Finding a target density among crystals that contain hafnium

Using MACE-MPA-0+D3(BJ) in MACE, I compute the density of one candidate after another among 13 crystals that contain hafnium until one is at 7.769 g/cm³ to within 0.100 g/cm³.

For each candidate I already have the mean atomic mass:

```
candidate   structure  mean atomic mass (u)
HfTiO4         P4/nbm                 48.39
HfSn3O8            Cm                 55.22
Zr3HfO8          Immm                 48.35
HfTiPb2O6      P4/mmm                 73.68
HfSn2O6        I4/mmm                 56.88
HfSiO4         I4_1md                 45.10
CaHfSnPbO6      F-43m                 64.05
HfSnPb2O6        Pmm2                 80.76
HfMnIrGe        F-43m                124.57
LaHfNO2          Pmma                 72.68
BaCaHfSnO6      F-43m                 57.06
Hf3TiO8          C222                 59.28
BaSrHfTiO6       Pmmm                 54.73
```

For crystals that contain hafnium, earlier results suggest that when the mean atomic mass is higher, the density is mostly higher as well. That guides my next pick.

1. I started with BaCaHfSnO6 and got 6.804 g/cm³.
2. That falls short, so I went to a higher mean atomic mass with CaHfSnPbO6 (64.05 u): 7.793 g/cm³.

This is within tolerance, so the search ends here after two runs.